## Search over share of Ge replaced by Sn for a chosen mean nearest-neighbour distance of GeSb2Te2Se2 (single layer)

This entry records a search over share of Ge replaced by Sn for GeSb2Te2Se2 (single layer). The target is a mean nearest-neighbour distance of 2.8820 Å, within 0.0009 Å, and each run is a PBE calculation in VASP 6.6.1. The available runs cover 0, 33.3, 66.7 and 100 % and nothing in between.

At 0 % the result is 2.8800 Å. My first run used a setting at one end of the available range, and the value came out too low. That left only the settings on one side. I ran 66.7 % next, and it gave 2.8890 Å. The target lies between the results at 0 % and 66.7 %, so I run 33.3 %, between them. It gives 2.8844 Å. I found no setting that works. 0 % and 33.3 % are neighbouring settings, and the target of 2.8820 Å lies between their results, but neither result is within the tolerance. The closer one is 0 %, at 2.8800 Å. A straight line between the two results reaches the target at about 15 %.